**Finding the biaxial strain in the (0001) plane that gives CuPt (R-3m) a chosen density**

For CuPt (R-3m), the density is to reach 15.59 g/cm³, within 0.03 g/cm³. The biaxial strain in the (0001) plane needed for this is found with r2SCAN calculations in the unnamed plane-wave code. Values can be obtained at 0, +1, +2 and +3 %, but not in between.

At 0 %, the first run gives 15.77 g/cm³. The result so far is too high. Since stretching a crystal usually lowers its density, the next setting is +2 %. It gives 15.42 g/cm³.

A straight line through the last two runs reaches the target at about +1.0 %. The nearest setting available is +1 %. It gives 15.59 g/cm³. This is within the tolerance. The search ends here.